### Locating the biaxial strain in the (0001) plane at which Zn3SeS2 (P3m1) reaches a target maximum zone-centre phonon frequency without LO shift

This section determines the biaxial strain in the (0001) plane that gives Zn3SeS2 (P3m1) a maximum zone-centre phonon frequency without LO shift of 329.7 cm⁻¹, within 0.5 cm⁻¹, from PBEsol calculations in VASP 6.6.1. The available settings are limited to 0, +1.2, +2.4 and +3.6 %.

Our starting point is +2.4 %, with a result of 326.1 cm⁻¹.

This is too low, and a single run does not show which way to go, so we add a run at 0 %. It gives 334.3 cm⁻¹.

The last two runs define a straight line that meets the target at about +1.3 %. We therefore calculate at +1.2 %, the nearest option, which gives 329.6 cm⁻¹.

This lies within the tolerance of the target, and the search ends here.